# A crystal with a set ionisation energy among films that contain antimony

Which of 15 films that contain antimony has an ionisation energy of 4.33 eV, within 0.04 eV? The ionisation energy is calculated for one candidate at a time, with LAK in VASP. Relaxation of the structures preceded these runs and used PBEsol. The following table gives the band gap of each candidate. All values come from earlier calculations.

```
candidate           crystal structure                     film  band gap (eV)
Al2Ga2SbP2Cl3(100)                  –  10 Å, Sb at the surface          1.774
Al2GaInSb4(010)                    Cm                    8.8 Å          0.992
Al5Sb3As2(100)                  I-4m2                    8.5 Å          1.100
B3BiSbAs(11-20)                  P3m1                    7.3 Å          0.508
Ga3SbAs2(11-20)                  P3m1                    8.3 Å          1.187
GaAlSb2(11-20)                    R3m                    8.7 Å          0.949
Al2Ga3Sb5(11-20)                  R3m                    8.7 Å          0.917
AlIn2Sb3(100)                   I-4m2                    9.1 Å          1.008
Al2SbP(11-20)                    P3m1                   12.3 Å          1.257
BiSb(11-20)                       R3m                    8.9 Å          0.213
Al6SbAs2P3(100)                    C2                   12.0 Å          1.388
AlIn2Sb2P(010)                   Imm2                   11.0 Å          0.642
Al5Sb3P2(11-20)                     –   11 Å, P at the surface          1.804
Al6SbAs3P2(10-10)                P31m                   18.1 Å          2.019
AlGa2Sb2As(010)                  Imm2                    8.5 Å          0.987
```

The search relies on earlier results for films that contain antimony. In these, the ionisation energy is mostly higher where the band gap is larger.

1. Candidate 1 is Al2GaInSb4(010). The calculated ionisation energy is 4.87 eV.
2. The result is above the target. B3BiSbAs(11-20) has a smaller band gap (0.508 eV) and is tried next. It gives 4.75 eV.
3. Too high. So the next pick has a smaller band gap. BiSb(11-20), with 0.213 eV, gives 4.34 eV.

The target was 4.33 eV. This crystal meets it. No further candidates are needed.